The aim of this part of the work was to locate the biaxial strain in the (100) plane for which the volume per atom of SiGeC14 (Imm2) equals 7.030 Å³ within a tolerance of 0.010 Å³. The calculations were carried out with PBE in VASP 6.6.1. Since runs are possible only at -0.75, 0, +0.75 and +1.5 %, the answer is restricted to these values.

The search started from +1.5 %, which gives a value of 7.309 Å³.

It is known that stretching a crystal usually gives it more volume. As the current result was too high, this pointed to +0.75 % as the next setting, and the run there gave 7.216 Å³.

From a linear estimate through the previous two runs, the target should lie at about -0.75 %. The closest setting that can be used is -0.75 %, and it gives 7.031 Å³.

This is close enough to the target of 7.030 Å³ to fall within the tolerance, which ended the search.